Determination of the strain along [0001] under uniaxial stress at which TiNi9Mo2 (R3m) attains a specified transverse strain

A value of the strain along [0001] under uniaxial stress is sought for which TiNi9Mo2 (R3m) has a transverse strain of 0.10 %, within 0.02 %. The transverse strain is calculated with EAM using LAMMPS. Only the settings -1, -0.5, +0.5 and +1 % can be used for runs.

The initial run is carried out at +1 % and gives -0.19 %.

So far the value is too low. It is known that a crystal that is stretched in one direction usually shrinks across it, and the search is therefore moved to -0.5 %, where 0.11 % results. With this result inside the tolerance, the search is complete after two runs.